The question here is which strain along [001] under uniaxial stress gives ZrTa2Nb3N6 (Cm) a uniaxial stress of -4.13 GPa, within 0.70 GPa, and we settled it with PBEsol calculations in the unnamed plane-wave code. Calculations are available only at -1.5, -0.75, +0.75 and +1.5 %, so the answer is limited to these settings.

We started at +1.5 %, which gives 7.09 GPa. The value so far is too high, and since more stretching needs more tensile stress, the next run moved to +0.75 %, which gave 3.64 GPa.

From a straight line through the two latest points, the target should lie at about -0.94 %. The closest setting, -0.75 %, gives -3.85 GPa. The target, -4.13 GPa, is thus reached within the tolerance after three runs, and the search ends.